Finding the thickness of a film with (001) faces at which AgCl (rock salt) reaches a target band gap

The aim here is to find the thickness of a film with (001) faces at which the band gap of AgCl (rock salt) equals 1.31 eV to within 0.02 eV. The calculations use PBEsol as implemented in FLEUR MaX-R8.1. Structural relaxation preceded these calculations and was performed with PBE. Calculations are available only at 5.6, 8.4, 11.2 and 14 Å.

A first calculation at 14 Å yields 0.87 eV. A value that is too low at the extreme setting of the range leaves only one direction open. The search continued with 11.2 Å and obtained 0.99 eV. The direction was right, but the step fell short, so the search proceeds to 8.4 Å. The result is 1.04 eV. The last step went in the right direction but not far enough, so the next run is made further on, at 5.6 Å. It gives 1.30 eV. With this result inside the tolerance, the search is complete.